The aim here is to find the biaxial strain in the (001) plane at which SnO2 (rutile) has a density of 6.85 g/cm³, within 0.01 g/cm³, using MACE-MPA-0+D3(BJ) calculations in MACE. The permitted settings are fixed at -3, -2, -1 and 0 %, and no other values can be requested.

We start at 0 %, which gives 6.77 g/cm³. Because stretching a crystal usually lowers its density and the current value is too low, the workflow selects -1 % as the next setting. It returns 6.85 g/cm³. That is within the tolerance of the target value, and no further runs are needed.